## Search among films that contain nickel for a given maximum atomic spin moment

Calculations with PBE in GPAW, one candidate at a time, look for a maximum atomic spin moment of 2.82 μB within 0.10 μB among 8 films that contain nickel.

From previous calculations, the candidates have the following densities of states near the Fermi level:

```
candidate      crystal structure                     film  DOS within 0.2 eV of the Fermi level (states/eV per atom)
Fe2Ni2Pd(001)                  –  13 Å, Pd at the surface                                                      0.917
ZnFeNiSn(110)               P4mm                    4.3 Å                                                      0.803
MnNi3(111)            Cu3Au type                    6.2 Å                                                      1.251
MnNi2Si(110)             Heusler                    8.1 Å                                                      0.605
Ni3Cu(100)                I4/mmm                    3.5 Å                                                      1.556
Ni4Pt3(100)                 C2/m                    5.3 Å                                                      1.800
CoNiPd(11-20)               P3m1                    5.3 Å                                                      1.224
NiMoSi(110)         half-Heusler                    7.9 Å                                                      1.073
```

Among films that contain nickel, those with a higher density of states near the Fermi level have mostly had a smaller maximum atomic spin moment in earlier results, which guides the search. Ni3Cu(100) first. Its maximum atomic spin moment comes out as 0.71 μB. Below the target, so a lower density of states near the Fermi level is tried next. Fe2Ni2Pd(001), at 0.917 states/eV per atom, gives 2.84 μB. Match found after two runs: this crystal meets 2.82 μB within tolerance.